## Setting the in-plane Young's modulus of WTe2 (single layer) by share of Te replaced by Se

This memo records a search for the share of Te replaced by Se at which WTe2 (single layer) has an in-plane Young's modulus of 111.0 N/m, within 2.0 N/m, using Stillinger-Weber in LAMMPS. Only the settings 0, 16.7, 66.7, 83.3 and 100 % can be run.

Starting at 0 %, the calculation gives 83.6 N/m. The extreme setting used first gave a value below the target, so the search continues on one side only, with 16.7 %. The result is 89.3 N/m. Drawing a straight line through the last two points puts the target near 80 %. The run at 83.3 %, the closest available setting, gives 117.4 N/m. A straight line through the last two runs reaches the target at about 68 %. The nearest available setting is 66.7 %, which gives 109.7 N/m. The result meets the target of 111.0 N/m within tolerance. The search ends after four runs.